## Locating a crystal of required minimum direct gap among crystals that contain silver

The task is to find, among 8 crystals that contain silver, one with a minimum direct gap of 2.56 eV ± 0.09 eV. The candidates are calculated one after another with G0W0@PBEsol in VASP 6.6.1. Before these calculations, the structures had been relaxed with a different method, PBEsol.

The mean atomic mass of each candidate is known beforehand. The values are:

```
candidate    structure  mean atomic mass (u)
AgCl       zinc blende                 71.66
NaAgBr2         P4/mmm                 72.67
GaAgO2            R-3m                 52.40
AlGaAg2O4        P-3m1                 47.06
BaAg2S2          P-3m1                 83.44
LiAgF2            R-3m                 38.20
NaAgF2          P4/mmm                 42.21
ScAgSe2          P-3m1                 77.69
```

For crystals that contain silver, earlier results suggest that a higher mean atomic mass usually comes with a smaller minimum direct gap, so the choice follows that trend.

For LiAgF2, chosen first, the result is 4.01 eV. A candidate with a higher mean atomic mass should bring the value down. The next one is AgCl, whose mean atomic mass is 71.66 u, and it gives 2.59 eV. In total two runs were needed, and the crystal found is AgCl, with 2.59 eV.